This section searches for the biaxial strain in the (0001) plane at which InAs (wurtzite) has a volume per atom of 27.943 Å³, within 0.030 Å³. The runs use GFN1-xTB in tblite 0.8.0. No values are stored for settings other than -0.5, 0, +0.5 and +1 %.

Starting at 0 % gives a value of 28.111 Å³. So far the result is too high, and stretching a crystal usually gives it more volume. This points to -0.5 % as the next setting. It gives 27.944 Å³. Since this lies within the tolerance of the target, no further runs are needed.